### Matching a target band gap among crystals that contain aluminium

This search uses PBE in GPAW to calculate the band gap of 10 crystals that contain aluminium, one at a time, until one comes to 1.69 eV within 0.20 eV.

Here is the formation energy for each candidate, taken from earlier calculations.

| candidate | formation energy (eV/atom) |
|---|---|
| ScAlIn2N4 (P2/m) | -0.4842 |
| Al3InP4 (Amm2) | -0.5242 |
| TiAlCo (P3m1) | -0.1309 |
| LuAlO3 (C2/m) | -3.0739 |
| Al2CuAuO4 (P-6m2) | -1.9208 |
| LaYAl2O6 (R32) | -3.2431 |
| AlNi (Pnma) | -0.5604 |
| Al4Sb2AsP (P3m1) | -0.3005 |
| CsLaAl2As2 (Pm) | -0.4951 |
| Al5In3N8 (Cm) | -0.7485 |

In earlier results for crystals that contain aluminium, a smaller band gap mostly came with a higher formation energy, so the formation energy serves as a guide.

First up is LaYAl2O6, which gives 4.58 eV. Too high, so the next pick has a higher formation energy. That is Al5In3N8, at -0.7485 eV/atom, and it comes out at 1.68 eV. That matches 1.69 eV closely enough, so this crystal is the one.